Question: which of 9 crystals of three elements reaches a density of 10.48 g/cm³, within 0.30 g/cm³? Candidates are taken one by one and calculated with PBE+D4 in VASP.

Each candidate's mean atomic mass is known beforehand:

| candidate | mean atomic mass (u) |
|---|---|
| Sr2SO (P4/mmm) | 56 |
| KTaO3 (cubic perovskite) | 54 |
| NaCN (Imm2) | 16 |
| CaMn2P2 (P-3m1) | 42 |
| KMgF3 (cubic perovskite) | 24 |
| CePt3B (P4mm) | 147 |
| CaIrN2 (R-3m) | 65 |
| Lu2BiN2 (I4/mmm) | 117 |
| Ge2Sb2Te5 (Cm) | 114 |

Earlier results for crystals of three elements show that those with a higher mean atomic mass mostly have a higher density. This guides the choice of the next candidate.

The search begins with CaIrN2, whose density is 9.40 g/cm³. Below the target. Next is Ge2Sb2Te5, with a mean atomic mass of 114 u, which is higher. The calculation gives 6.12 g/cm³. The result for Ge2Sb2Te5 moved away from the target, against the rule of thumb. So mean atomic mass alone does not settle it, and the search goes on. Since the value lies below the target, we take CePt3B, whose mean atomic mass is higher at 147 u. Its result is 15.28 g/cm³. A linear estimate through the last two points gives a mean atomic mass of about 130 u. The remaining crystal closest to that is Lu2BiN2, at 117 u. It comes out at 10.46 g/cm³. Since this lies within the tolerance, the search ends with this crystal.